The ionisation energy of 12 films with (110) faces is not yet known. One with 5.22 eV, within 0.10 eV, is wanted. They are calculated one at a time with PBE0@PBE in GPAW. The structures were relaxed with PBE before these calculations. For each candidate, the band gap is already known from earlier calculations. The values follow.

| candidate | crystal structure | film | band gap (eV) |
|---|---|---|---|
| Pb5TeS4(110) | C2/m | 8.2 Å | 2.41 |
| Ga5Sb3P2(110) | – | 11 Å, P at the surface | 1.30 |
| NaH(110) | rock salt | 8.5 Å | 4.28 |
| Pb2SeS(110) | P4/mmm | 6.1 Å | 2.67 |
| AgGaS2(110) | I-42d | 10.2 Å | 3.40 |
| SnS2(110) | I-42d | 6.5 Å | 3.43 |
| MgO(110) | rock salt | 6.0 Å | 4.28 |
| CsKSnCl6(110) | F-43m | 11.1 Å | 4.76 |
| Ca3BN3(110) | P4/mmm | 12.6 Å | 2.40 |
| TlI(110) | rock salt | 10.1 Å | 4.04 |
| KCl(110) | – | 11 Å, K at the surface | 6.30 |
| SrCa2Br2F4(110) | – | 10 Å, Br at the surface | 6.21 |

In films with (110) faces, band gap and ionisation energy mostly rise together, according to earlier results. So a larger band gap points to a higher ionisation energy. This guides the choice.

The search starts with SrCa2Br2F4(110). The result is 8.83 eV. This is above the target. A candidate with a smaller band gap is needed, and Pb2SeS(110) (2.67 eV) is chosen. It gives 5.18 eV. This crystal is the one sought. No further candidates need checking.